Calculations with r2SCAN+rVV10 in the unnamed code are used to search 9 lead-doped crystals for a substitution energy of 2.8 eV, within 0.1 eV. One candidate is calculated at a time.

The candidates and their distance to the site's neighbours, as obtained in earlier calculations, are listed in the table below.

```json
[
  {"candidate": "CoSn2", "crystal structure": "I4/mcm", "defect": "Pb-doped, cell of 24 atoms", "mean distance to neighbours (Å)": 3.16},
  {"candidate": "CuInS2", "crystal structure": "P-4m2", "defect": "Pb-doped, cell of 32 atoms", "mean distance to neighbours (Å)": 2.70},
  {"candidate": "ZrP2S6", "crystal structure": "P4_2/m", "defect": "Pb-doped, cell of 36 atoms", "mean distance to neighbours (Å)": 2.58},
  {"candidate": "BaCuSi2P3", "crystal structure": "P2_1/m", "defect": "Pb-doped, cell of 28 atoms", "mean distance to neighbours (Å)": 2.63},
  {"candidate": "GaInSbAs", "crystal structure": "Pmm2", "defect": "Pb-doped, cell of 32 atoms", "mean distance to neighbours (Å)": 2.86},
  {"candidate": "CaAl2", "crystal structure": "cubic Laves", "defect": "Pb-doped, cell of 48 atoms", "mean distance to neighbours (Å)": 2.95},
  {"candidate": "Zn2GaNO2", "crystal structure": "Cmc2_1", "defect": "Pb-doped, cell of 36 atoms", "mean distance to neighbours (Å)": 2.21},
  {"candidate": "TaAs", "crystal structure": "I4_1md", "defect": "Pb-doped, cell of 36 atoms", "mean distance to neighbours (Å)": 2.74},
  {"candidate": "Hf2SnSe3S3", "crystal structure": "P3m1", "defect": "Pb-doped, cell of 36 atoms", "mean distance to neighbours (Å)": 2.68}
]
```

The selection relies on a trend seen in earlier results for lead-doped crystals: those with a larger distance to the site's neighbours mostly have a lower substitution energy. A first calculation, for Pb-doped CaAl2, gives 0.2 eV. To raise the result, the next crystal has a smaller distance to the site's neighbours: Pb-doped ZrP2S6, at 2.58 Å. Its calculation gives 2.8 eV. This crystal matches the target of 2.8 eV within the tolerance. The search ends after two runs.